# Mean nearest-neighbour distance of In2AsP (R3m) tuned by strain along [0001] under uniaxial stress

The question was at which strain along [0001] under uniaxial stress the mean nearest-neighbour distance of In2AsP (R3m) came to 2.6145 Å, within 0.0007 Å. This was answered by PBE calculations in VASP. Runs were possible only at -1, -0.5, 0, +0.5 and +1 %.

The first run, at 0 %, gave 2.6075 Å. Result too low. Because stretching a crystal usually moves its atoms apart, the search moved to +0.5 %, which returned 2.6112 Å. A straight line through the last two runs reached the target at about +0.95 %. The nearest available setting was +1 %, which gave 2.6150 Å. The result lay within the tolerance, so the search stopped there.